# Searching sheets that contain hafnium for a target ionisation energy

Which of 13 sheets that contain hafnium has an ionisation energy of 5.91 eV, within 0.07 eV? We calculate the ionisation energy one candidate at a time with r2SCAN+D3(BJ) in VASP 6.6.1. We already have the band gap for all candidates from earlier calculations. Here they are:

```
candidate           form  band gap (eV)
HfSe2           4 layers           0.86
ZrHfSn2S8       2 layers           1.60
HfS3            2 layers           1.45
HfS2            4 layers           1.54
HfSn2S6         2 layers           1.37
Hf3Te2Se3S  single layer           0.34
Hf3SeS5         2 layers           1.45
Hf4Se3S5    single layer           1.24
Hf3Se5S         2 layers           0.98
ZrHf2TiSe8      2 layers           0.47
ZrHfTeS3    single layer           0.17
Hf2TeSeS2       2 layers           0.29
Hf2SnS6         2 layers           1.36
```

Earlier results for sheets that contain hafnium show that those with a larger band gap mostly have a higher ionisation energy, which helps choose where to look next. Our first calculation is for Hf2SnS6 and gives 6.89 eV. The value lies above the target, and ZrHf2TiSe8, whose band gap of 0.47 eV is smaller, is tried next. The result is 5.76 eV. Below the target. HfSe2 has a larger band gap, 0.86 eV, and gives 5.87 eV. This is the crystal we were looking for, so the search stops here.